The question here is which biaxial strain in the (0001) plane brings the strain normal to the plane of Ga2TeSe (P-6m2) to −2.02 %, within 0.20 %. We answer it with PBE+D3(BJ) calculations in the unnamed code. Results can be obtained for -2.4, -1.2, +1.2 and +2.4 % and nothing in between.

The search opens at −1.2 %, with a result of 0.83 %. The value so far is too high. Since a crystal that is stretched in a plane usually gets thinner across it, the next setting to try is +2.4 %, which gives −1.97 %. With this result inside the tolerance, the search is complete after two runs.